## Which of the crystals of space group R-3m that contain carbon has the wanted mean nearest-neighbour distance

Target: a mean nearest-neighbour distance of 2.273 Å, within 0.010 Å. Candidates: 8 crystals of space group R-3m that contain carbon. Each is calculated in turn with PBEsol in Quantum ESPRESSO 7.5. Each candidate's mean atomic mass, known beforehand, is given below.

```
candidate  mean atomic mass (u)
ZrTa4C5                    87.5
TaCrC2                     64.2
NbCr4C5                    36.1
Hf5C2N3                    95.8
CoNiC4                     27.6
Hf4TaC5                    95.5
Zr4WC5                     60.9
GeC                        42.3
```

Among crystals of space group R-3m that contain carbon, a higher mean atomic mass has mostly gone with a larger mean nearest-neighbour distance in earlier results. The choice follows this trend. The first candidate is ZrTa4C5, with a mean nearest-neighbour distance of 2.229 Å. That is too low, so the next candidate has a higher mean atomic mass: Hf4TaC5, at 95.5 u. It gives 2.273 Å. The result lies within the tolerance, so this is the crystal being sought.